Finding a crystal with a given band gap among crystals that contain barium

Target band gap 4.0 eV, tolerance 0.3 eV, among 13 crystals that contain barium. Calculations one candidate at a time, G0W0@PBE in ABINIT 10.8.3. Structures: relaxed with PBEsol before these calculations. The mean atomic mass is already known for each candidate:

```
candidate         structure  mean atomic mass (u)
KBaF3      cubic perovskite                  46.7
BaHF           half-Heusler                  52.4
BaAgF3     cubic perovskite                  60.4
BaHfS3                 P3m1                  82.4
BaSrO2               P4/mmm                  64.2
BaF2               fluorite                  58.4
Ba3Te2Se              P-6m2                 124.4
BaCa2S3               P-3m1                  52.3
BaLiF3     cubic perovskite                  40.3
BaSrF4               P4/mmm                  50.2
BaSr2O3               P-3m1                  60.1
BaLiBi                P-6m2                 117.8
BaPb2S3               P-3m1                 108.0
```

Guide for the search: in crystals that contain barium, earlier results pair a higher mean atomic mass mostly with a smaller band gap.

For BaPb2S3, calculated first, the result is 1.8 eV. A lower mean atomic mass should raise the result. Candidate BaHfS3 (82.4 u) gives 2.5 eV. Since the value is below the target, BaSrO2 follows, with its lower mean atomic mass of 64.2 u. It gives 3.6 eV. Linear estimate from the last two results: mean atomic mass about 57.6 u. Closest remaining candidate BaF2 (58.4 u) gives 9.7 eV. A straight line through the last two results puts the target at a mean atomic mass of about 63.8 u. Nearest among those left: BaAgF3 (60.4 u), giving 2.2 eV. Being below the target, this result points to a crystal with a lower mean atomic mass. BaSr2O3, whose mean atomic mass is 60.1 u, gives 4.2 eV. The target was 4.0 eV, and this crystal meets it. Search stopped after six runs.